To find a crystal among 11 crystals that contain rhodium with a transverse speed of sound of 3.329 km/s to within 0.030 km/s, sequential MACE-MPA-0 calculations were carried out in MACE 0.3.16. Earlier calculations had provided the volume per atom for every candidate, as summarised in the following table.

```
candidate  structure  volume per atom (Å³)
Cu3AgRh2          Pm                  13.8
NiPtRh6        P-6m2                  14.0
Al3NiRhIr       P3m1                  13.3
TiAlNiRh        P4mm                  13.5
Al2CoRh         Imm2                  12.6
FeNi2Rh         Pmm2                  12.2
Fe3Ni8Rh        C2/m                  11.5
AlRh       CsCl type                  13.5
GaRh3Ge2      P6/mmm                  16.8
Co2NiRh         R-3m                  12.1
Al2RhIr       P4/mmm                  13.6
```

The selection relied on a trend observed earlier for crystals that contain rhodium: where the volume per atom was larger, the transverse speed of sound was mostly lower.

The calculation for Al3NiRhIr, the first candidate, yielded 2.779 km/s.

To raise the result, we selected Fe3Ni8Rh, whose volume per atom of 11.5 Å³ was smaller, and obtained 3.342 km/s.

The result met the target of 3.329 km/s within the tolerance, and this crystal was taken as the one sought.